Our task is to find the pressure at which SnPb2Se3 (P-3m1) has a lattice parameter c of 10.5149 Å, within 0.0100 Å. Calculations with MACE-MPA-0, run in MACE, will answer it. We can carry out runs at 0, 1, 2, 3 and 4 GPa and at no other settings.

The search opens with a run at 0 GPa, which gives 10.6751 Å. So far the value is too high. Physics gives a clear hint here: pressure usually shortens the lattice parameters. Following that hint, we move to 2 GPa and obtain 10.5198 Å. The search is finished, since this value is close enough to 10.5149 Å. It took two runs.